Calculations with PBE (VASP) are used to find the share of Zn replaced by Mg that brings the lattice parameter b of Zn5Cd3Se3S5 (Cm) to 4.054 Å, within 0.008 Å. Calculations are available only at the following settings: 0, 20, 60, 80 and 100 %.

At 100 %, the initial calculation yields 4.176 Å. With the first result, obtained at the end of the range, exceeding the target, the remaining candidates all lie on one side. 80 % follows and yields 4.150 Å. Taking the last two results as linear gives about 6 % for the target. The nearest available setting is 0 %, with 4.022 Å. From a straight line through the last two runs, the target lies at about 20 %. The run at 20 %, the closest available setting, gives 4.054 Å. As this is within tolerance of the target value, no further runs are needed.